Target: a band gap of 1.91 eV (tolerance 0.05 eV) for Ge (P6_3/mmc), to be reached by adjusting the thickness of a hydrogen-capped film with (10-10) faces. Method r2SCAN, code unnamed. No settings other than 3.5, 6.9, 10.4 and 13.9 Å can be run.

At 10.4 Å, the result is 0.98 eV. Since one run cannot show the direction, and the value is below the target, the next run is at 13.9 Å. It yields 0.84 eV.

Wrong direction. The next run, at 6.9 Å, lies on the opposite side and yields 1.25 eV. The last step went in the right direction but not far enough. The next run, at 3.5 Å, goes further and gives 1.90 eV. That meets the target of 1.91 eV. Search complete.

For reference, the runs described so far, in the order they were made:

```
thickness (Å)  band gap (eV)
10.4                    0.98
13.9                    0.84
6.9                     1.25
3.5                     1.90
```